For LuCrFeO4 (R3m), we search for the strain along [0001] under uniaxial stress that gives a density of 6.59 g/cm³, within 0.01 g/cm³. Each run uses PBE in VASP. We can run the calculations only at 0, +1.2, +2.4 and +3.6 %.

We start at 0 % and get 6.70 g/cm³. The current value is too high. Physics tells us that stretching a crystal usually lowers its density. On that basis we pick +1.2 % next and get 6.67 g/cm³. A straight line through the last two points meets the target at roughly +4.4 %. At +3.6 %, the nearest setting, we get 6.60 g/cm³. This lies within the tolerance, so the search stops here after three runs.